Searching sheets that contain indium for a target energy above the bulk

Using PBE+D3(BJ) in GPAW 26.7.0, we calculate the energy above the bulk of 13 sheets that contain indium one at a time until we find one that reaches 0.480 J/m² within 0.007 J/m². Each candidate's layer spacing is already available from earlier calculations, and the table below sets these values out.

<table>
<tr><th>candidate</th><th>form</th><th>layer spacing (Å)</th></tr>
<tr><td>InSbTe3</td><td>2 layers</td><td>9.803</td></tr>
<tr><td>In3Se2S</td><td>2 layers</td><td>8.255</td></tr>
<tr><td>GaIn5Se6</td><td>2 layers</td><td>8.277</td></tr>
<tr><td>InSb3Te6</td><td>2 layers</td><td>9.950</td></tr>
<tr><td>Ga2In4Se5S</td><td>2 layers</td><td>8.174</td></tr>
<tr><td>In2Sb2Te3Se3</td><td>2 layers</td><td>9.644</td></tr>
<tr><td>GaInS2</td><td>3 layers</td><td>7.934</td></tr>
<tr><td>InBiTeSe2</td><td>3 layers</td><td>9.487</td></tr>
<tr><td>GaIn5Se5S</td><td>2 layers</td><td>8.268</td></tr>
<tr><td>InS</td><td>4 layers</td><td>8.027</td></tr>
<tr><td>InBi2SbS6</td><td>2 layers</td><td>8.844</td></tr>
<tr><td>In4Te2SeS</td><td>2 layers</td><td>8.438</td></tr>
<tr><td>GaIn3TeSe3</td><td>2 layers</td><td>8.407</td></tr>
</table>

Within sheets that contain indium, earlier results show that a higher energy above the bulk is mostly found together with a larger layer spacing, and we let this guide the choice. Our first choice is InBi2SbS6, for which we obtain 0.389 J/m². Since the value is too low, the search turns to a larger layer spacing, choosing InSbTe3 (9.803 Å). It gives 0.483 J/m². Since this is within the tolerance of the target, this crystal is the one we were looking for.